The question addressed here is what strain along [100] under uniaxial stress gives Pr2CuO4 (I4/mmm) a volume per atom of 12.72 Å³, to within 0.01 Å³. Each step is a calculation with PBEsol, carried out in VASP. The available settings are limited to -3, -2, -1 and 0 %.

The search begins at 0 %, which yields 12.79 Å³. The current value is too high, and stretching a crystal usually gives it more volume. The search therefore continued with -1 %, which produced 12.76 Å³. Drawing a straight line through the last two results puts the target near -2.3 %. At -2 %, the nearest setting available, the value is 12.71 Å³. The value is accepted, being within the tolerance, and the search ends.